At which strain along [100] under uniaxial stress does the volume per atom of TaNb4VC2N4 (Cm) come to 10.816 Å³, within 0.008 Å³? This was determined from r2SCAN calculations performed in VASP 6.6.1. Runs are available at -1, 0, +1 and +2 % and at no other settings.

The first run was performed at 0 % and gave 10.704 Å³.

The value obtained so far was too low. Since stretching a crystal usually gives it more volume, the next run used +2 %, which gave 10.815 Å³. With this value inside the tolerance, the search was concluded.